# Search over pressure for the volume per atom of Zr3Ni3Sb4 (I-43d)

Target: volume per atom of 17.410 Å³ for Zr3Ni3Sb4 (I-43d), within 0.040 Å³. Setting to vary: pressure. Calculations with PBEsol in the unnamed code. The available settings are 0, 2.5, 5 and 7.5 GPa. Nothing in between can be run.

First calculation at 5 GPa gives 17.692 Å³.

So far the value is too high. We know that pressure lowers the volume per atom. That points to 7.5 GPa, which gives 17.420 Å³. The result is within the tolerance. The search is finished after two runs.